For GeSn (Cm), we look for the biaxial strain in the (001) plane that gives a density of 6.62 g/cm³, accepting a deviation of 0.01 g/cm³. The runs are done with VASP 6.6.1 at the PBE level. Keep in mind that calculations are possible at -1, -0.5, 0, +0.5 and +1 % and at no other settings.

We start at −0.5 % and obtain 6.65 g/cm³. Known from physics: stretching a crystal usually lowers its density. With the current value too high, the search moves to 0 % and obtains 6.62 g/cm³. This lies within the tolerance around the target of 6.62 g/cm³, so the search ends after two runs.